**Biaxial strain in the (001) plane and the net spin moment per atom of MnFe2Co (P2/m)**

PBE calculations in the unnamed plane-wave code locate the biaxial strain in the (001) plane that gives MnFe2Co (P2/m) a net spin moment per atom of 1.976 μB, within 0.008 μB. The available runs cover -2, -1, 0, +1 and +2 % and no settings in between.

At 0 %, the first run yields 2.006 μB. With the value too high and only one run done, we test −1 % to find the direction. It returns 1.972 μB. This is close enough to 1.976 μB to meet the tolerance, so no further runs follow.